The aim was to find the share of As replaced by P at which the lattice parameter c of CoNiAs2 (Pmma) reached 5.97 Å, within 0.02 Å. Calculations with LDA in CP2K were used. Runs were possible only at 0, 25, 50, 75 and 100 %.

At 25 %, the first run gave 6.03 Å.

Too high, but one point did not fix the direction. A second run at 50 % gave 5.94 Å. The target, 5.97 Å, was bracketed by 25 % and 50 % but not reached within the tolerance by either. Of the two, 50 % was closer and gave 5.94 Å. On a straight line between the results, the target fell at about 42 %.